Choosing the biaxial strain in the (001) plane that gives Na3BiO4 (Cmmm) a target mean nearest-neighbour distance

The biaxial strain in the (001) plane is varied until the mean nearest-neighbour distance of Na3BiO4 (Cmmm) lies within 0.0010 Å of 2.2002 Å. The mean nearest-neighbour distance is obtained with PBEsol in VASP. Only the settings -2.4, -1.6, -0.8 and 0 % are available for calculation.

The first run, at 0 %, gives 2.2219 Å. The last result was too high. The relevant physical fact is that stretching a crystal usually moves its atoms apart. Accordingly, −0.8 % was chosen next. This run gave 2.2145 Å. A linear estimate from the last two runs places the target near −2.35 %. The run at −2.4 %, the nearest available setting, gives 2.2002 Å. The target is met within the tolerance. The search ends with this run.